At which pressure does the lattice parameter c of TiCo6Mo (P-6m2) reach 3.9665 Å? We allow a tolerance of 0.0030 Å and find the answer with PBEsol calculations in VASP. It helps to know from the start that runs are possible only at 0, 4, 8 and 16 GPa and at no setting in between.

To start, we run the calculation at 8 GPa. It gives 3.9981 Å. The value so far is too high. We know that pressure usually shortens the lattice parameters, so the next setting should lie on the side this points to. We try 16 GPa, which gives 3.9666 Å. This is close enough to the target of 3.9665 Å, so the search ends after two runs.